Here we look for a biaxial strain in the (001) plane that brings the band gap of AlCuAsBr (I2_12_12_1) to 1.010 eV. The tolerance is 0.008 eV. The runs use PBE in Quantum ESPRESSO. Pick from -1.6, -0.8, 0, +0.8 and +1.6 %. Those are the only settings we can run.

Our first setting is 0 %. It gives 1.060 eV. The result is too high. To see which way to go, we need a second run. At -1.6 % we get 0.929 eV. The linear estimate from the last two runs is about -0.61 %. The nearest setting is -0.8 %. There we get 1.014 eV. That is within the tolerance, so the search stops here.